Screening crystals of space group P4/mmm that contain nitrogen for a target density

We are given 8 crystals of space group P4/mmm that contain nitrogen and wish to find one whose density lies within 0.1 g/cm³ of 6.1 g/cm³. The density is computed for a single candidate at a time, with r2SCAN in VASP.

Each candidate's mean atomic mass is available in advance, and the values are set out below.

```
candidate  mean atomic mass (u)
KN3                          20
CsMg4AsN2                    42
Sc5AlN6                      28
CsN3                         44
NaN3                         16
RbN3                         32
Ga2PN                        46
YGaN2                        47
```

Among crystals of space group P4/mmm that contain nitrogen, a higher mean atomic mass has mostly gone with a higher density in earlier results, and this guides which candidate to try. The first candidate is CsMg4AsN2, whose density comes out at 3.4 g/cm³. The target has not been reached, and so the next choice is YGaN2, with a higher mean atomic mass (47 u). This gives 6.1 g/cm³. That matches the target of 6.1 g/cm³, so this crystal is the one sought.